## Searching crystals that contain oxygen for a target density

Among 11 crystals that contain oxygen, we want one whose density comes to 2.646 g/cm³, within 0.200 g/cm³. Calculations run one candidate at a time with r2SCAN+D4 in the unnamed code. The following table gives the known mean atomic mass of each candidate.

| candidate | structure | mean atomic mass (u) |
|---|---|---|
| MgHg3S2O2 | P3m1 | 90.3 |
| H3Se2C4NO | P-1 | 21.7 |
| Ca2MgO3 | P-3m1 | 25.4 |
| InGaZnO4 | Imma | 44.8 |
| LaO2 | I4/mmm | 57.0 |
| KAg2AsO4 | I-42m | 49.2 |
| AgBiO3 | R-3 | 73.0 |
| MgGaInO4 | Imma | 39.0 |
| Ca2CdO3 | P-3m1 | 40.1 |
| SiO2 | P4_12_12 | 20.0 |
| Cu4SeO | P-43m | 58.2 |

Past results for crystals that contain oxygen point the way: a higher mean atomic mass has mostly come with a higher density, and the choice follows from that.

We start with InGaZnO4, which gives a density of 6.525 g/cm³.

The result is too high, so the next mean atomic mass should be lower. SiO2 has 20.0 u. It gives 2.429 g/cm³.

A linear estimate based on the last two results gives a mean atomic mass of roughly 21.3 u. Among those left, H3Se2C4NO is closest at 21.7 u. Its result is 2.738 g/cm³.

This crystal meets the requirement, which finishes the search after three runs.